We looked for the shear strain between [110] and [001] at which the Fermi velocity of NiSi2 (fluorite) comes to 6.62 ×10⁵ m/s, give or take 0.02 ×10⁵ m/s. All runs were done with r2SCAN in VASP 6.6.1. We only have calculations at 0, +2.25, +4.5 and +6.75 %, so those are the settings to choose from.

The search begins at 0 %, with a result of 6.74 ×10⁵ m/s.

An extreme setting was tried first. The value there is too high. Only one direction is left open. Setting +2.25 % is run next. It yields 6.62 ×10⁵ m/s. That result is within the tolerance, which ends the search.